Among 12 crystals of space group P3m1, I search for a longitudinal speed of sound of 6.19 km/s within 0.20 km/s, using r2SCAN in the unnamed plane-wave code for one candidate after another.

Earlier calculations provide the volume per atom for each candidate, as follows.

```
candidate	volume per atom (Å³)
In4SbAs2P	29.4
TaVN	12.0
ZrWC	14.4
Cu2AgRh	13.6
MgHfN2	12.4
NbMoSi	16.6
Al2GaN3	10.7
MgZnSe2	24.5
Zn5CdS3O3	16.3
TiAl2W3C2	13.2
HfNbSi	19.1
TiNbCN	10.7
```

My choice was guided by earlier results for crystals of space group P3m1. In these, a larger volume per atom mostly comes with a lower longitudinal speed of sound.

For Al2GaN3, the first candidate, I get 9.36 km/s. The result is too high. I move to a larger volume per atom and try MgZnSe2 (24.5 Å³), which gives 4.50 km/s. From a straight line through the last two points, the target should lie at a volume per atom of about 19.7 Å³. Among the remaining crystals, HfNbSi at 19.1 Å³ is closest. It gives 4.73 km/s. The last result falls short, so I turn to Cu2AgRh, whose volume per atom of 13.6 Å³ is smaller. This gives 4.81 km/s. To bring the value up, I pick TaVN, with a smaller volume per atom (12.0 Å³), and get 6.25 km/s. This is the crystal I was looking for.